At which biaxial strain in the (0001) plane does GaBSbP (P3m1) have a volume per atom of 19.47 Å³? A deviation of up to 0.07 Å³ is accepted. The search uses PBEsol calculations run in ABINIT. Calculations can be performed at 0, +1, +2 and +3 % and at no other setting.

Run 1: 0 %. Result: 18.98 Å³. Status: the value is too low. Known relation: stretching a crystal usually gives it more volume. Next setting: +2 %. Result: 19.66 Å³.

Drawing a straight line through the last two runs puts the target at about +1.4 %. The run is made at +1 %, as close as possible. It gives 19.32 Å³. The search ends without a match. The target, 19.47 Å³, falls between the results for +1 % and +2 %. These two settings are adjacent. Neither lies within the tolerance. The best result is 19.32 Å³, obtained with +1 %. Interpolating linearly gives about +1.4 %.